## Screening crystals that contain sulfur for a target effective hole mass

Among 10 crystals that contain sulfur, which one has an effective hole mass of 0.16 mₑ, to within 0.04 mₑ? Candidates are calculated one after the other with r2SCAN+D3(BJ)-ATM+SOC in the unnamed plane-wave code.

The following table gives the band gap of each candidate, taken from previous calculations.

```
candidate         band gap (eV)
SnS2 (CdI2 type)            1.8
W3MoS8 (P-6m2)              0.9
In4Te2SeS (P3m1)            0.3
PtSn3S8 (P-3m1)             1.7
PtS2 (CdI2 type)            1.0
Pt3SnS8 (P-3m1)             1.2
PtSnS4 (P2/m)               1.3
H4CSN2 (Pmc2_1)             3.7
InS (R-3m)                  1.2
Al4Te2SeS (P3m1)            1.1
```

Earlier results for crystals that contain sulfur show that those with a larger band gap mostly have a larger effective hole mass. This relation is used to guide the choice of candidates. For InS, the first crystal considered, the calculation gives 0.35 mₑ. The target has been exceeded, which calls for a smaller band gap. The next candidate is W3MoS8, with 0.9 eV, and the result is 0.72 mₑ. For W3MoS8, the value departs from the target rather than approaching it. This indicates that other factors besides the band gap play a role. The search goes on. Being above the target, this result points to a crystal with a smaller band gap. In4Te2SeS, whose band gap is 0.3 eV, gives 0.14 mₑ. This is the crystal that was sought, and the search concludes here.